The task is to find the number of layers that puts the minimum direct gap of Ga2TeSe (P3m1) at 0.642 eV, with a tolerance of 0.040 eV. We calculate with PBE+D3(BJ), using Quantum ESPRESSO 7.5. The available settings are 1, 2, 3 and 4 layers. There are no runs at any other setting.

The first calculation, at 2 layers, yields 0.963 eV. That is too high, and one run does not tell us which way to go. So a second run at 4 layers: it gives 0.422 eV.

Between 2 layers and 4 layers the result crosses the target. So 3 layers next, giving 0.659 eV. This lies within the tolerance of the target, and the search is done.